### Which of the crystals of space group P-4m2 has the wanted mean nearest-neighbour distance

Here the target is a mean nearest-neighbour distance of 2.66 Å, within 0.03 Å. There are 13 crystals of space group P-4m2 to choose from. We work through them one at a time with PET-OMat-S in UPET 0.3.1. The mean atomic mass of each candidate is known in advance. Here it is.

| candidate | mean atomic mass (u) |
|---|---|
| Hf4SiGeSn2O16 | 54.50 |
| AlInB2Sb4 | 81.31 |
| MnCo2Ni4Pd | 64.25 |
| LiAgPbN2 | 70.00 |
| Mg2CdAs2 | 62.17 |
| TiSi3O8 | 21.68 |
| Al2Ga3InP6 | 46.98 |
| MnTlCuN2 | 70.18 |
| ZnCdO2 | 52.45 |
| Nb6AlPt | 97.44 |
| ZrHf3O8 | 62.89 |
| GePbC2 | 75.96 |
| LuMgIn3Tl3 | 144.61 |

For crystals of space group P-4m2, earlier results link mean atomic mass and mean nearest-neighbour distance. Where the mean atomic mass is higher, the mean nearest-neighbour distance is mostly larger too. That steers the search.

We begin with MnCo2Ni4Pd. It gives 2.51 Å. This is below the target. Next comes GePbC2, whose mean atomic mass is higher: 75.96 u. It gives 2.10 Å. Against the rule of thumb, GePbC2 takes us further from the target. The mean atomic mass is clearly not the only factor. We keep going. A higher mean atomic mass should bring the value up. So we try LuMgIn3Tl3, at 144.61 u. The result is 3.32 Å. The last two results, joined by a straight line, point to a mean atomic mass of roughly 107.47 u. Next: Nb6AlPt (97.44 u), result 2.67 Å. This is the crystal we were looking for.